We determine the pressure at which the lattice parameter a of PdTe2 (CdI2 type) reaches 4.077 Å to within 0.004 Å, using PBE calculations in CP2K. No settings other than 0, 1.5, 3 and 6 GPa were included in the calculations.

Starting at 0 GPa, we obtain 4.118 Å.

The result to date is too high. It is established that pressure usually shortens the lattice parameters, so the search continues with 3 GPa, for which a value of 4.076 Å is obtained.

As this matches 4.077 Å within the tolerance, the procedure is complete after two runs.